Finding the pressure that gives TiAlSb2O6 (Pmm2) a chosen volume per atom

At which pressure does the volume per atom of TiAlSb2O6 (Pmm2) reach 11.990 Å³, to within 0.050 Å³? Calculations with PET-OMat-S in UPET 0.3.1 answer the question. The available runs cover 0, 2.5, 5 and 7.5 GPa and nothing in between.

Starting from 0 GPa, the calculation gives 12.695 Å³. The value so far is too high. Since pressure lowers the volume per atom, the next setting to try is 2.5 GPa, which gives 12.337 Å³. Treating the change between the last two runs as linear, we expect the target near 4.9 GPa. The run at 5 GPa, the nearest available, gives 12.016 Å³. This result falls inside the tolerance, and the search stops here.